**Finding the strain along [001] under uniaxial stress that gives BaO2 (I4/mmm) a set minimum direct gap**

At which strain along [001] under uniaxial stress does BaO2 (I4/mmm) reach a minimum direct gap of 2.03 eV, within 0.01 eV? PBEsol calculations in CP2K 2026.2 answer this. The available settings are -0.75, 0, +0.75 and +1.5 %, and no others.

First, at 0 %, the result is 2.06 eV. Too high, but which way to go is not yet known. At -0.75 %: 2.03 eV. The result is close enough to 2.03 eV, so the search is complete after two runs.